The search described here concerns the pressure at which the mean nearest-neighbour distance of Sr3ZrHfTiO9 (Amm2) attains 2.1027 Å, allowing a deviation of 0.0020 Å. It relies on calculations with rev-vdW-DF2, run in CP2K. Calculations can be performed only at the following settings: 0, 3, 6 and 12 GPa.

At 3 GPa, the first run produces a value of 2.1329 Å. The result so far is too high. The relation that pressure usually brings the atoms closer together determines the side on which the search continues, and the calculation at 6 GPa yields 2.1228 Å. A straight line fitted to the last two values meets the target at approximately 12.0 GPa. The run at 12 GPa, the setting closest to this estimate, returns 2.1039 Å. This value lies within the tolerance, and the search concludes.